# Finding the pressure at which BiSCl (Pnma) reaches a given lattice parameter b

The problem is to find the pressure at which the lattice parameter b of BiSCl (Pnma) reaches 3.9384 Å, within 0.0040 Å. Calculations with r2SCAN+D3(BJ) in VASP 6.6.1 are used to answer it. Calculations are available only at the following settings: 0, 1.5, 3 and 6 GPa.

We begin at 1.5 GPa, which yields 3.9625 Å.
As the value found so far is too high and pressure usually shortens the lattice parameters, the search continues with 3 GPa. The result at this setting is 3.9395 Å.
The result is within the tolerance, so the target of 3.9384 Å is met and no further runs are needed.